This search looks for the pressure that brings the mean nearest-neighbour distance of B6P (R-3m) to 1.7159 Å within 0.0020 Å, using UPET 0.3.1 with PET-MAD-S 1.6. The settings available for a run are 0, 5, 10 and 15 GPa, and nothing in between.

Our first setting is 10 GPa, which gives 1.7307 Å. So far the value is too high, and pressure usually brings the atoms closer together. That points to 15 GPa as the next setting, and it gives 1.7167 Å. The result falls within the tolerance, which completes the search.